Among 11 crystals that contain selenium, the goal is a minimum direct gap of 1.65 eV, within 0.06 eV. Candidates are calculated individually with optB86b-vdW using VASP 6.6.1. For the structures themselves, a relaxation with PBEsol was done first, and these calculations start from it. Each candidate's mean atomic mass is known beforehand and shown below.

| candidate | structure | mean atomic mass (u) |
|---|---|---|
| Mg2SeS | Pmmn | 39.9 |
| Pb4Se3S | P4/mmm | 137.2 |
| Mg2Cd2Te3Se | C2 | 91.9 |
| Cd2SeS | P3m1 | 84.0 |
| Ga2Tl2Te3Se | Fmm2 | 126.2 |
| ZnHgSiSe2S2 | P-4 | 73.7 |
| GaTlTeSe | Fmmm | 120.2 |
| Pb5TeSe4 | C2/m | 147.9 |
| GeSnSeS3 | P1 | 61.1 |
| Pb2TeSe | R-3m | 155.2 |
| GeSe2 | I-42d | 76.9 |

Among crystals that contain selenium, the earlier results show a trend: a higher mean atomic mass mostly comes with a smaller minimum direct gap. This tells us where to look. I started with GeSnSeS3, whose minimum direct gap comes out as 1.75 eV. Too high, so the next choice is GeSe2, whose mean atomic mass is higher at 76.9 u. The result is 1.61 eV. That is within tolerance, so this crystal is the answer to the search.